Runs with PBE in VASP 6.6.1 were made to find the pressure at which LiAlO2 (R-3m) had a density of 3.57 g/cm³, within 0.01 g/cm³. The workflow allowed runs at 0, 3, 6 and 12 GPa and at no other settings.

The first run, at 0 GPa, gave 3.31 g/cm³. The current value was too low, and pressure raises the density. Accordingly, 6 GPa was chosen as the next setting. Its run gave 3.45 g/cm³. Following a straight line through the last two points, the target was expected at about 11.1 GPa. The next run, at 12 GPa, gave 3.57 g/cm³. This value was accepted as within the tolerance, which ended the search.